Selecting a crystal by effective electron mass among crystals of space group R3m

Among 9 crystals of space group R3m, a crystal with an effective electron mass of 0.366 mₑ, within 0.010 mₑ, is sought. Each effective electron mass comes from a PBE calculation in VASP 6.6.1, done one candidate after another. For the candidates, earlier calculations provide the band gap listed here.

```json
[
  {"candidate": "AlGa4As5", "band gap (eV)": 0.4},
  {"candidate": "Al8P7N", "band gap (eV)": 0.8},
  {"candidate": "MgAl2O4", "band gap (eV)": 4.4},
  {"candidate": "AlAgO2", "band gap (eV)": 1.1},
  {"candidate": "Mg2Zn5O7", "band gap (eV)": 1.1},
  {"candidate": "Ca2Zn5O7", "band gap (eV)": 1.1},
  {"candidate": "MgTiO3", "band gap (eV)": 2.3},
  {"candidate": "Mg2AsF", "band gap (eV)": 1.0},
  {"candidate": "MgHgS2", "band gap (eV)": 0.7}
]
```

In earlier results for crystals of space group R3m, crystals with a larger band gap mostly show a larger effective electron mass, and the candidates are chosen accordingly.

The search begins with AlGa4As5, which gives 0.024 mₑ. Since the result is too low, MgAl2O4 is chosen for its larger band gap (4.4 eV). It gives 0.365 mₑ. That value lies within the tolerance, and the search among crystals ends here after two runs.